Among 12 crystals that contain tellurium, a crystal with an effective hole mass of 0.35 mₑ is sought, with a tolerance of 0.01 mₑ. Each candidate is calculated in turn, using PBEsol in VASP.

For each candidate, the minimum direct gap is available from earlier calculations. The table that follows gives these values.

```
candidate          minimum direct gap (eV)
Zn2TeSe (I-42d)                        1.2
Zn3Cd4Te6Se (Cm)                       0.7
CaTe (rock salt)                       2.5
Mg6Te2Se3S (P3m1)                      1.5
Zn6TeSeS4 (R3)                         1.4
Sc2ZnTe2Se2 (C2)                       1.4
Mg2Zn2Te3S (Cm)                        1.1
GaInHgTe4 (I-4)                        0.6
Cd4TeS3 (Cm)                           0.4
GePb4Te4Se (R3m)                       0.5
Zn5Te4Se (Cm)                          1.1
Zn5Te4Se (R3m)                         0.7
```

Earlier results for crystals that contain tellurium show that those with a larger minimum direct gap mostly have a larger effective hole mass. This guides the choice of candidates.

Beginning with Zn5Te4Se (R3m), the calculated effective hole mass is 0.19 mₑ. A result that is too low calls for a larger minimum direct gap. The candidate Mg2Zn2Te3S has 1.1 eV. It yields 0.29 mₑ. Since the result is too low, Zn2TeSe is chosen next for its larger minimum direct gap of 1.2 eV. It yields 0.22 mₑ. The result for Zn2TeSe moved away from the target, against the rule of thumb. The minimum direct gap is therefore not all that counts. Being below the target, this calls for a candidate with a larger minimum direct gap. Zn6TeSeS4, at 1.4 eV, gives 0.35 mₑ. This crystal is therefore the one that was sought.